## Which share of Sc replaced by Al gives Sc3InN4 (Pmmm) the wanted lattice parameter b

The question for Sc3InN4 (Pmmm) is which share of Sc replaced by Al gives a lattice parameter b of 4.33 Å within 0.01 Å. Runs with LDA in VASP settle it. Only the settings 0, 33.3, 66.7 and 100 % can be computed, and the search is restricted to them.

The search begins at 33.3 %, which gives 4.43 Å. The first value is too high, and one point gives no direction. The run at 100 % returns 4.22 Å. A straight line through the last two runs reaches the target at about 65 %. The nearest available setting is 66.7 %, which gives 4.33 Å. That meets the target of 4.33 Å within the tolerance. The search ends after three runs.